We search 12 crystals of space group R-3c for one with a longitudinal speed of sound of 6.1 km/s within 0.1 km/s, calculating longitudinal speed of sound with MACE-MPA-0 in MACE for one candidate at a time. Known values of mean atomic mass for all candidates are as follows.

| candidate | mean atomic mass (u) |
|---|---|
| CdGeO3 | 46.6 |
| TaCu5 | 83.1 |
| AlInSe3 | 75.7 |
| NbCu5 | 68.4 |
| HfZnO3 | 58.4 |
| TaCuO3 | 58.5 |
| ScInO3 | 41.6 |
| ScBO3 | 20.8 |
| MgOsO3 | 52.5 |
| Sr3CaPtO6 | 54.0 |
| ScBS3 | 30.4 |
| Rh2O3 | 50.8 |

Among crystals of space group R-3c, previous calculations indicate that those with a higher mean atomic mass mostly have a lower longitudinal speed of sound, which is used to select the next candidate. Initial candidate: AlInSe3, with 3.6 km/s. The value falls short of the target. ScInO3, whose mean atomic mass is lower at 41.6 u, is calculated next. It gives 6.1 km/s. This crystal is therefore identified as the one sought, and no further candidates are examined.